From 8 crystals that contain tungsten, a crystal with a minimum direct gap of 0.97 eV, within 0.02 eV, is to be found. Candidates are calculated singly with r2SCAN+rVV10 in the unnamed code. Relaxation of the crystal structures had been carried out with PBE+D3(BJ) in advance. The following table gives the mean atomic mass of each candidate, known in advance.

| candidate | structure | mean atomic mass (u) |
|---|---|---|
| WMoS4 | C2/m | 68.0 |
| W2SeS3 | Cm | 90.5 |
| W4Te3Se5 | Cm | 126.1 |
| WTeS | Cm | 114.5 |
| WMoSe3S | P3m1 | 91.5 |
| WMo3Se4S4 | Cm | 76.3 |
| W2Mo2Se7S | Cm | 95.4 |
| W2Mo2SeS7 | Pm | 71.9 |

For crystals that contain tungsten, earlier calculations indicate that the minimum direct gap is mostly smaller where the mean atomic mass is higher. Candidates are selected with this in mind.

W2Mo2SeS7 is calculated first, giving 1.48 eV. Too high. A higher mean atomic mass is chosen next, that of WTeS (114.5 u), which yields 1.50 eV. The value for WTeS departs from the target despite the rule of thumb, indicating that the mean atomic mass is not decisive by itself. The search proceeds. Since the value is too high, W4Te3Se5 is calculated next for its higher mean atomic mass of 126.1 u. The result is 0.97 eV. The crystal sought is thus identified after three runs.